## Search among crystals of space group Cm for a target minimum direct gap

The aim is to find, among 15 crystals of space group Cm, one with a minimum direct gap of 2.9 eV, within 0.1 eV. Candidates are calculated one by one with HSE03 in the unnamed plane-wave code. The structures used here come from an earlier relaxation with r2SCAN. Known values of mean atomic mass for the candidates:

```
candidate    mean atomic mass (u)
AlGaIn4N6                    53.3
AlGaSb4N6                    55.6
AlIn6As7                     88.6
AlGa2In3Sb6                 103.5
Mg3Al2SnO8                   26.7
Al2Cd3SnO8                   45.6
Zn3Al2SnO8                   35.5
K2Na2H4SeS3                  25.3
Al2B3P2N3                    19.0
Y4AlGaN6                     44.7
AlGa2In3N6                   49.6
AlGa2In3P6                   58.1
Si7Ge4Sn                     50.5
Al2Ga3InSb6                  92.4
In5Sb2AsP2                   95.4
```

The choice follows a trend seen in earlier results for crystals of space group Cm: where the mean atomic mass is higher, the minimum direct gap is mostly smaller.

For AlIn6As7, the first candidate, the minimum direct gap comes out as 0.5 eV. Since the value is below the target, a candidate with a lower mean atomic mass follows: Zn3Al2SnO8, at 35.5 u. Result: 3.4 eV. A linear estimate from the last two results gives a mean atomic mass of about 44.7 u. The closest remaining candidate is Y4AlGaN6 (44.7 u), which yields 2.9 eV. This is the crystal sought, and the search ends.